## Progress report: biaxial strain in the (001) plane and the in-plane stress of In3As2P (Pmm2)

The question for In3As2P (Pmm2) is at which biaxial strain in the (001) plane its in-plane stress reaches 1.3 GPa, within 0.2 GPa. I am answering it with PBEsol calculations in the unnamed plane-wave code. My runs are restricted to -2, -1, +1 and +2 %.

My first calculation was at -1 %. The result is -0.8 GPa.
The value so far was too low. Since more stretching needs more tensile stress, I moved to +1 %, on the side this points to, and obtained 0.7 GPa.
The linear estimate from the last two runs is about +1.8 %. At +2 %, the nearest setting I can use, the result is 1.4 GPa.
Since this is within the tolerance, no further runs were needed.